Dependence of the volume per atom of TaWMo2P4 (Pmm2) on biaxial strain in the (001) plane, with a search for a set value

For TaWMo2P4 (Pmm2), the biaxial strain in the (001) plane is sought at which the volume per atom comes to 14.666 Å³, with a tolerance of 0.030 Å³. Each run uses r2SCAN as implemented in GPAW. The available runs are restricted to the settings -1.6, -0.8, 0, +0.8 and +1.6 %.

Starting at +0.8 %, the calculation returns 14.963 Å³. The last value was too high. Because stretching a crystal usually gives it more volume, the search continued at -0.8 %, where the value is 14.677 Å³. This meets the target within the tolerance, and the search is concluded.